This part looks for the share of Ta replaced by Cr that gives Ta2O5 (Pmmn) a gap between filled and empty levels of 2.18 eV, within 0.08 eV. All runs use PBEsol in SIESTA. For the structures, we relied on a prior relaxation with HSE06. The settings we can compute are limited to 0, 6.25, 12.5 and 25 %.

Our first run is at 6.25 % and gives 1.00 eV. We are below the target but do not yet know which way to go, so we also run at 12.5 %. That gives 0.78 eV. The direction was wrong. A run on the other side at 0 % gives 2.23 eV. That is inside the tolerance for a target of 2.18 eV, so we stop after three runs. If we interpolate between the runs, the value of exactly 2.18 eV lies at about 0.25 %.

For reference, here are all the runs described above, in the order we made them.

| share replaced (%) | gap between filled and empty levels (eV) |
|---|---|
| 6.25 | 1.00 |
| 12.5 | 0.78 |
| 0 | 2.23 |